We want the biaxial strain in the (0001) plane at which the mean nearest-neighbour distance of TaNb5C6 (R32) comes to 2.1276 Å, give or take 0.0020 Å. Calculations with r2SCAN in VASP should tell us. Keep in mind that the calculations can only be done at -1.5, -1, -0.5 and 0 %.

We start at 0 % and get 2.1322 Å.

So far the result is too high. We know that stretching a crystal usually moves its atoms apart, so that points to -0.5 % as the next setting. It gives 2.1220 Å. Between -0.5 % and 0 % the result crosses 2.1276 Å, but there is no setting in between, and neither end is close enough. We report 0 %, which gives 2.1322 Å. A linear estimate places the target near -0.23 %.